# Strain along [1-100] under uniaxial stress needed to reach a target uniaxial stress in GdScTe2 (R-3m)

At which strain along [1-100] under uniaxial stress does the uniaxial stress of GdScTe2 (R-3m) reach 0.18 GPa, within 0.04 GPa? This is answered here by calculations with PET-OMat-S in UPET. For this question, results exist at -1.6, -0.8, +0.8 and +1.6 % only.

The first run, at +1.6 %, gives 0.39 GPa.

The value so far is too high. Since more stretching needs more tensile stress, the next setting to try is +0.8 %, which gives 0.18 GPa.

This is close enough to 0.18 GPa to stop, after two runs in total.